## Selecting one of the crystals that contain nitrogen by its minimum direct gap

The aim of this search is a minimum direct gap of 0.727 eV within 0.100 eV among 13 crystals that contain nitrogen. The minimum direct gap of each candidate was calculated individually with LDA (VWN) in FLEUR MaX-R8.1. I took the geometries from a prior relaxation with PBEsol. The mean atomic mass of each candidate is already known and is listed in the following table.

\begin{tabular}{lrr}
\hline
candidate & structure & mean atomic mass (u) \\
\hline
ZrRuN2 & R-3m & 55.1 \\
ScInN2 & R3m & 46.9 \\
ScAl2GaN4 & P-42m & 28.1 \\
LuScInN3 & I4mm & 62.8 \\
ScAlGaN3 & P3m1 & 30.6 \\
GaN & zinc blende & 41.9 \\
YScAlN3 & P3m1 & 33.8 \\
Sc3InN4 & R-3m & 38.2 \\
MgSiN2 & P3m1 & 20.1 \\
ScAlN2 & P3m1 & 25.0 \\
HfSi2N4 & R3m & 41.5 \\
InAlN2 & P4/mmm & 42.5 \\
ScAlInN3 & P3m1 & 38.1 \\
\hline
\end{tabular}

For crystals that contain nitrogen, earlier calculations show that the minimum direct gap mostly falls as the mean atomic mass rises: a higher mean atomic mass usually comes with a smaller minimum direct gap. This guided my choice. The minimum direct gap of HfSi2N4, the first candidate, is 2.333 eV. The value is above the target. Moving to a higher mean atomic mass, I calculated LuScInN3, whose mean atomic mass is 62.8 u, and found 0.338 eV. A straight line through the last two results puts the target at a mean atomic mass of about 58.6 u. Of the remaining candidates, ZrRuN2 comes nearest (55.1 u), and it gives 0.698 eV. This crystal is therefore the one I was looking for.